The target was a volume per atom of 10.12 Å³, within 0.20 Å³, and the candidates were 16 crystals that contain oxygen. I calculated them one at a time with r2SCAN in VASP 6.6.1.

The mean atomic mass of each candidate was already known and is listed below.

```
candidate   structure  mean atomic mass (u)
MgCdO2             Pm                  42.2
Nb2GaInO8          P2                  41.5
AlInCu2O4       P-3m1                  41.6
KLiTa2O6           R3                  50.4
TiSi2GeO8          Pm                  25.4
V2ZnO6           C2/m                  29.3
SiCO4           F-43m                  17.3
LaAl2BiO6       I-42m                  49.8
Ba2Zr3SnO9     P4/mmm                  54.1
Cs2O             Pnnm                  93.9
CaMgO2           Pmmn                  24.1
ScTaO4          I-4m2                  48.3
V2O3             R-3c                  30.0
HfFe2PbO6         R32                  59.3
LaAl2BiO6      P4/nbm                  49.8
NaFeBi2O6          R3                  59.3
```

For crystals that contain oxygen, a higher mean atomic mass had mostly gone with a larger volume per atom in earlier results. I chose candidates with that in mind. My first pick was TiSi2GeO8, with a result of 8.83 Å³. Since the value was too low, I went for V2O3, with a higher mean atomic mass of 30.0 u. It came out at 10.06 Å³. The result was within the tolerance, so the search among the crystals ended here after two runs.